# Biaxial strain in the (001) plane as a handle on the band gap of SiGeO4 (P-42_1m)

So, for SiGeO4 (P-42_1m), we're looking for the biaxial strain in the (001) plane where the band gap comes out at 2.74 eV, within 0.02 eV. Each run is a PBE calculation in CP2K. Before any of these calculations, the crystal structures had been relaxed with PBEsol, which is another method. Before guessing, remember that the setting can only be -1, 0, +1 and +2 %, because those are the runs we are able to do.

Starting with 0 %, the result is 2.84 eV.

Too high, then. With a single point there's no telling which direction helps, so we try −1 % and get 2.96 eV.

From a linear estimate based on the last two runs, the target should be near +0.8 %, so the next run is at +1 %, the nearest available, giving 2.73 eV.

Here the result is inside the tolerance, and the search is done after three runs.